A density of states near the Fermi level of 0.662 states/eV per atom, to within 0.010 states/eV per atom, is the aim of a search among 9 crystals with the antifluorite structure. Candidates are calculated one at a time with PW91 in FLEUR. Prior to these calculations, the structures had been relaxed with PBEsol. For every candidate, the mean atomic mass is already available, as listed below.

| candidate | mean atomic mass (u) |
|---|---|
| Mg2Sb | 56.8 |
| Ni2P | 49.5 |
| Ga2Au | 112.1 |
| Al2Au | 83.6 |
| In2Au | 142.2 |
| Al2Pt | 83.0 |
| Ga2Cu | 67.7 |
| Ir2P | 138.5 |
| Rh2P | 78.9 |

The choice is guided by earlier results for crystals with the antifluorite structure, in which those with a higher mean atomic mass mostly have a lower density of states near the Fermi level.

1. The search starts with Al2Au, giving 0.304 states/eV per atom.
2. The value lies below the target. The next candidate, Ni2P, has a lower mean atomic mass (49.5 u) and yields 0.796 states/eV per atom.
3. With a straight line through the last two results, the target is placed at a mean atomic mass of about 58.8 u. Of the candidates left, Mg2Sb is nearest, at 56.8 u, and the result is 0.666 states/eV per atom.

The target value of 0.662 states/eV per atom is reached with this crystal, after three runs in total.